### Step by step: matching a target minimum direct gap among crystals of space group P3m1

We have 8 crystals of space group P3m1, and we want to find one with a minimum direct gap of 1.3 eV, within 0.1 eV. The minimum direct gap is calculated with HSE06 in PySCF, one candidate at a time. The atomic positions and cell shapes come from an earlier relaxation with PBEsol. To guide the search, we can use the mean atomic mass, which is known for all candidates. Here it is:

```
candidate  mean atomic mass (u)
Mg4TeS3                      40
BaTiSe3                      84
AlGaInSb3                    96
YScInN3                      48
YScGaN3                      41
GaAlSb2                      85
AlIn3Sb4                    107
YScAlN3                      34
```

When we choose among the candidates, a pattern from earlier results helps. In crystals of space group P3m1, those with a higher mean atomic mass mostly have a smaller minimum direct gap.

The first candidate is AlGaInSb3. Its minimum direct gap comes out as 0.4 eV. Too low, so next comes BaTiSe3 with a lower mean atomic mass of 84 u, giving 1.3 eV. That is within the tolerance, which means we have found the crystal we wanted.